## Tuning the strain normal to the plane of GeTe (R3m) through the biaxial strain in the (0001) plane

To find the biaxial strain in the (0001) plane at which GeTe (R3m) attains a strain normal to the plane of -1.1 %, within 0.2 %, we performed a series of rSCAN calculations with VASP 6.6.1. Since runs are possible only at -2, -1, +1 and +2 %, the answer is restricted to these values.

Starting at +2 %, we obtain -2.1 %.

It is known that a crystal that is stretched in a plane usually gets thinner across it. As the current result was too low, this pointed to -1 % as the next setting, and the run there gave 1.2 %.

A straight line through the last two results reaches the target at about +1.1 %. The nearest available setting is +1 %, which gives -1.1 %.

This value lies within the tolerance, so the search was complete after three runs.